Finding a target maximum gap near the Fermi level among point defects in crystals that contain boron

Which of 15 point defects in crystals that contain boron has a maximum gap near the Fermi level of 0.93 eV, within 0.10 eV? This is answered by calculating the maximum gap near the Fermi level of one candidate at a time, with r2SCAN in VASP 6.6.1. The table below lists the distance to the site's neighbours of each candidate, taken from earlier calculations.

| candidate | crystal structure | defect | mean distance to neighbours (Å) |
|---|---|---|---|
| ScBO3 | R-3c | 8.33% N | 1.439 |
| Al3BN4 | P-42m | Si-doped, +2.4% biaxial strain in the (001) plane, cell of 32 atoms | 1.740 |
| B6As | R-3m | Si-doped, cell of 28 atoms | 2.037 |
| B6P5N | Cm | 20% S | 2.017 |
| InBO3 | R-3c | 16.7% N | 1.455 |
| RhBO3 | R-3c | Ru-doped, cell of 40 atoms | 2.041 |
| B6O | R-3m | 25% N | 1.473 |
| RbMgBO3 | P6_3/mmc | Zn-doped, cell of 36 atoms | 1.843 |
| AlBP2 | P3m1 | Ge-doped, cell of 36 atoms | 2.452 |
| AlInB2P4 | Amm2 | Sn-doped, cell of 32 atoms | 2.475 |
| AlBO3 | R-3c | Sn-doped, cell of 40 atoms | 2.187 |
| GaB5As6 | Pmm2 | Zn-doped, cell of 24 atoms | 2.347 |
| B3AsP2 | Pmm2 | Ge-doped, cell of 24 atoms | 2.268 |
| Al4GaB3P8 | Cm | 12.5% Si | 2.240 |
| BPS4 | I-4 | Ge-doped, cell of 30 atoms | 2.370 |

Among point defects in crystals that contain boron, earlier results suggest that the maximum gap near the Fermi level mostly falls as the distance to the site's neighbours rises. The search uses this to choose the next candidate.

For the first candidate, Zn-doped GaB5As6, the calculation gives 0.55 eV. To bring the result up, the search picks a crystal with a smaller distance to the site's neighbours: Al4GaB3P8 with 12.5% Si (2.240 Å). It gives 0.89 eV. This crystal fits the search, and no further candidates are needed.